Task: among 13 crystals that contain germanium, find one whose density is 4.334 g/cm³, within 0.200 g/cm³. The density comes from LDA calculations in SIESTA, done one at a time. The known mean atomic masses of the candidates are listed below.

```
candidate           mean atomic mass (u)
GeSnC2 (P-6m2)                        54
Pd2Pt2Si3Ge (Pm)                      95
GeSnSe2S2 (P2/m)                      69
Hf4Ge3Sn2C3 (P3m1)                   100
Ge2SnS3 (P4/mmm)                      60
Zn4SiGeO8 (I-4)                       35
Si4GeSn3 (P2)                         68
PdPtSiGe (Pmn2_1)                    101
Ga2Ge2S5 (P-3m1)                      49
GeC (zinc blende)                     42
Al2Ge2Te5 (P-3m1)                     93
ZnAg2GeS4 (I-4)                       60
HfTi3Ge4 (Pmmm)                       77
```

Earlier results for crystals that contain germanium show that those with a higher mean atomic mass mostly have a higher density. This guides the choice of the next candidate. The search starts with GeSnC2, which gives 5.357 g/cm³. The result is above the target. A crystal with a lower mean atomic mass is next, Ga2Ge2S5 at 49 u, and it gives 4.444 g/cm³. That matches the target of 4.334 g/cm³, so this is the crystal sought. The search stops here.